Here the aim is to adjust the pressure until the volume per atom of Sr2HfTiO6 (P4/mmm) comes within 0.030 Å³ of 12.603 Å³. Each run is a calculation with MACE-MPA-0 in MACE. It should be kept in mind that runs are possible at 0, 2.5, 5 and 10 GPa and at no other settings.

At 0 GPa, the calculated value is 13.276 Å³. The value so far is too high. We know that pressure lowers the volume per atom, so the next setting to try is 2.5 GPa. It gives 13.083 Å³.

The last two runs define a straight line, which crosses the target at approximately 8.7 GPa. At the nearest available setting, 10 GPa, we obtain 12.582 Å³. Since this value is close enough to the target of 12.603 Å³, the search is complete. It took three runs.